## Screening crystals that contain europium for a target formation energy

The question is which of 12 crystals that contain europium reaches a formation energy of -0.8958 eV/atom, within 0.1000 eV/atom. We answer it by calculating one candidate after the other with PBEsol in VASP.

We start from values of mean nearest-neighbour distance that were already calculated for every candidate:

```
candidate	structure	mean nearest-neighbour distance (Å)
EuSnSb2	P3m1	2.8648
BaEuNi4P4	C2/m	2.3992
EuGeN2	P3m1	1.9877
EuAg3	Fm-3m	3.0035
Eu3Ga	Fm-3m	3.2829
EuSnN2	P3m1	2.1462
EuNb2O6	P4/mmm	2.0378
Eu2MgO3	Immm	2.2830
LaEuNi2O6	P4/mmm	2.0301
SrEuAu2As2	P-3m1	2.7963
EuZnCdP2	P3m1	2.6033
YbEuMg4Bi4	C2/m	2.9756
```

To choose the next candidate, we use a trend seen in earlier results for crystals that contain europium: where the mean nearest-neighbour distance is larger, the formation energy is mostly higher as well. We begin with EuSnSb2, for which the calculation gives -0.1245 eV/atom. Too high, then, and so the next candidate should have a smaller mean nearest-neighbour distance. We take EuZnCdP2 (2.6033 Å) and find -0.6616 eV/atom. By a straight-line estimate, we want a mean nearest-neighbour distance of about 2.4893 Å. The remaining candidate closest to this is BaEuNi4P4, at 2.3992 Å, and it gives -0.8622 eV/atom. This is the crystal we were looking for, and the search ends here after three runs.